For Ga2Co3Ge2 (Immm), the share of Ge replaced by Sn is varied until the lattice parameter a reaches 5.789 Å within 0.010 Å. All runs use PET-OMat-S in UPET. Runs are available only at the following settings: 0, 25, 50, 75 and 100 %.

Starting at 75 %, the run returns 5.937 Å. With one result too high and no direction known, the next run goes to 50 %. It gives 5.847 Å.

A straight line through the last two runs reaches the target at about 34 %. The nearest available setting is 25 %, which gives 5.790 Å. This value is close enough to the target, and the search stops here.